## Selecting, from crystals of space group F-43m that contain iridium, a crystal of given elastic constant C44

This section searches 12 crystals of space group F-43m that contain iridium for one whose elastic constant C44 equals 80.1 GPa, allowing a deviation of 3.0 GPa. Each candidate is calculated separately in VASP with PBEsol. Previous calculations have established the formation energy of each candidate. The table below presents these values.

| candidate | formation energy (eV/atom) |
|---|---|
| Li2GaIr | -0.397 |
| MnCoIrSi | -0.441 |
| TiAlIrW | -0.354 |
| CaHfZnIr | -0.314 |
| MgZrAlIr | -0.654 |
| MgTiGaIr | -0.580 |
| TiAlAgIr | -0.515 |
| TiCu4Ir | -0.166 |
| TiAlIrRu | -0.976 |
| Li2CdIr | -0.027 |
| TiAlCuIr | -0.660 |
| MgZrTlIr | -0.294 |

Earlier results for crystals of space group F-43m that contain iridium show that those with a higher formation energy mostly have a lower elastic constant C44. This tendency guides the choice of candidates here.

The first candidate is MnCoIrSi, with an elastic constant C44 of 121.0 GPa. The result is above the target, which points to a crystal with a higher formation energy. For TiCu4Ir, with a formation energy of -0.166 eV/atom, the value obtained is 63.3 GPa. Drawing a straight line through the two most recent results, the target corresponds to a formation energy of roughly -0.246 eV/atom. Among the candidates left, MgZrTlIr, with -0.294 eV/atom, lies closest, and its calculation gives 79.6 GPa. With this result, the crystal sought has been found, the target of 80.1 GPa having been met after three runs.